Among 13 crystals of space group Imm2, the task is to find one with a longitudinal speed of sound of 3.89 km/s, within 0.10 km/s. Candidates were run with PET-OMAD-S in UPET, one by one.

Earlier calculations give the following values of volume per atom for the candidates.

```
candidate     volume per atom (Å³)
ZrHf2CN2                      11.8
Ga3In2Sb2As3                  27.2
MgCd2S3                       24.0
AlGaInAs3                     24.5
In3SbAsP                      29.2
Nb2AsP                        16.4
CsRbGeI5Br                    38.4
Zr3Hf                         22.3
Ga2In3As4P                    25.4
SiPb2                         33.2
Zn3TeSeS                      23.0
NbMo                          16.3
Cd5TeSe4                      29.3
```

Earlier results for crystals of space group Imm2 show that those with a larger volume per atom mostly have a lower longitudinal speed of sound. This guides the choice of the next candidate.

First in line is Nb2AsP. Its longitudinal speed of sound is 6.15 km/s.

The result lies above the target. We therefore moved to a larger volume per atom and tried Cd5TeSe4 (29.3 Å³), which gives 3.45 km/s.

Drawing a straight line through the two most recent results gives a volume per atom of roughly 27.2 Å³. Among those left, Ga3In2Sb2As3 (27.2 Å³) is nearest, and its result is 3.93 km/s.

So this is the crystal we were after, and no further candidates need checking.